### Candidates among crystals that contain niobium for a set mean nearest-neighbour distance

Among 15 crystals that contain niobium, we look for one with a mean nearest-neighbour distance of 2.71 Å ± 0.03 Å. Candidates are calculated one by one with r2SCAN in VASP 6.6.1. The following table gives the mean atomic mass, already known, for each candidate.

```
candidate    structure  mean atomic mass (u)
TiTaNbC3            Pm                 59.63
HfTaNbN3          P3m1                 82.39
Ta4Nb2O15           Cm                 54.74
TiTa2NbO8         Cmmm                 52.56
Nb7MoN8           Pmm2                 53.65
Sr2ScNbO6         I4/m                 40.91
NbMo2N3       P6_3/mmc                 54.47
Hf2NbMoO8         C222                 56.15
KNa2TaNb2O9         Pm                 39.72
Na2TaNbO6        Fm-3m                 41.58
TaNb4P5           Amm2                 70.74
TaNbP2            Pmmn                 83.95
HfNbC2           P-6m2                 73.85
TiTa2NbGe4       I-4m2                 99.15
Ta7Nb            Im-3m                169.94
```

The choice follows a trend from earlier results for crystals that contain niobium: where the mean atomic mass is higher, the mean nearest-neighbour distance is mostly larger as well.

The first candidate is Ta4Nb2O15, with a mean nearest-neighbour distance of 1.93 Å.

The result lies below the target. A crystal with a higher mean atomic mass comes next, Ta7Nb (169.94 u), and gives 2.87 Å.

The value is too high. Moving to a lower mean atomic mass, we take TiTa2NbGe4, whose mean atomic mass is 99.15 u, and obtain 2.60 Å.

The search ends without a match. Based on the results so far and the rule guiding the search, the wanted crystal should have a mean atomic mass between 99.15 u and 169.94 u, but none of the untried candidates falls in that range. The closest result was that of TiTa2NbGe4, at 2.60 Å.